Calculations with r2SCAN in GPAW 26.7.0 are used to determine the share of Ga replaced by B at which GaP (zinc blende) attains a density of 3.91 g/cm³, to within 0.05 g/cm³. Only the settings 0, 25, 50, 75 and 100 % are open to calculation, which means that the value in question has to be located within this fixed set.

The first run, at 75 %, gives 3.40 g/cm³.

The value so far lies below the target, but one run alone does not reveal the direction in which to move, so a second is made at 25 %, giving 3.94 g/cm³. The value is within the tolerance, so the search stops at this point.